We search for the thickness of a film with (001) faces at which the minimum direct gap of RbBr (rock salt) equals 4.33 eV within 0.01 eV, using PBEsol in GPAW. Runs can only be done at 6.8, 10.2, 13.6 and 17 Å. Nothing in between is available.

At 13.6 Å, the first calculation yields 4.26 eV. With the value too low and no trend from one run, the next calculation at 10.2 Å gives 4.28 eV. The last step went the right way but not far enough, so the next run is at 6.8 Å. It gives 4.34 eV. This lies within the tolerance, and the search ends.

For reference, the runs are collected here in the order in which they were carried out.

```
thickness (Å)  minimum direct gap (eV)
13.6                              4.26
10.2                              4.28
6.8                               4.34
```